Which of 9 crystals of the CdI2 type that contain tellurium has a density of 9.547 g/cm³, within 0.080 g/cm³? Candidates are calculated one by one with PBE in the unnamed code.

Known mean atomic mass for each candidate:

| candidate | mean atomic mass (u) |
|---|---|
| PtTe2 | 150.1 |
| TeS2 | 63.9 |
| AsTe2 | 110.0 |
| MoTe2 | 117.0 |
| Cd2Te | 117.5 |
| Sn2Te | 121.7 |
| Be2Te | 48.5 |
| TiTe2 | 101.0 |
| BeTe2 | 88.1 |

Earlier results for crystals of the CdI2 type that contain tellurium show that a higher mean atomic mass mostly comes with a higher density. This guides the choice of candidate.

First candidate: TeS2. Density: 3.702 g/cm³.

The result is below target, so PtTe2, with a higher mean atomic mass of 150.1 u, is next. It gives 9.586 g/cm³.

This crystal is the one the search was looking for.